For ZrHfO4 (P-4m2), I look for the biaxial strain in the (001) plane that brings the mean nearest-neighbour distance to 2.0894 Å, with a tolerance of 0.0020 Å. Each run is a PBE calculation in Quantum ESPRESSO. For this question, I am limited to -1, 0, +1 and +2 %.

I start with a run at 0 % and obtain 2.0757 Å.

My result is too low at this point. Since stretching a crystal usually moves its atoms apart, the next setting should be +2 %. It gives 2.0953 Å.

The linear estimate from the last two runs puts the target at about +1.4 %. The nearest setting I can use is +1 %, and there I get 2.0856 Å.

No setting meets the tolerance. The target of 2.0894 Å lies between the results for +1 % and +2 %, which are neighbours, but neither is close enough. The closest is +1 %, with 2.0856 Å. A straight line between the two results reaches the target at about +1.4 %.